Calculations at the PBE0 level with VASP were used to find the pressure for which the minimum direct gap of Hf2GeSnO8 (Cmm2) equals 4.833 eV to within 0.020 eV. The atomic positions and cell parameters had been optimized with PBE before these calculations were performed. The available settings are restricted to 0, 2, 4, 6 and 8 GPa.

A first run at 0 GPa gave 4.740 eV. The first run was performed at an end of the range of settings and fell short of the target. The remaining candidates therefore lay on one side only, and the calculation was repeated with 2 GPa, giving 4.834 eV.

This is within the tolerance, and the search was therefore ended. Interpolation between the runs places a value of exactly 4.833 eV at about 1.98 GPa.